The question for this entry: at which biaxial strain in the (111) plane does the density of CdTe (zinc blende) reach 5.95 g/cm³, within 0.01 g/cm³? We answer it with Stillinger-Weber calculations in LAMMPS. Only -2, -1, 0, +1 and +2 % are available as settings for a run.

A first calculation at +2 % yields 5.72 g/cm³. The value so far is too low. Since stretching a crystal usually lowers its density, the next setting to try is +1 %, which gives 5.79 g/cm³. A straight line through the last two runs reaches the target at about −1.3 %. The nearest setting we can use is −1 %, and it gives 5.94 g/cm³. That meets the target of 5.95 g/cm³ within the tolerance, so no further runs are needed.

For reference, here are all the runs from this entry, in the order they were done.

| strain (%) | density (g/cm³) |
|---|---|
| 2 | 5.72 |
| 1 | 5.79 |
| −1 | 5.94 |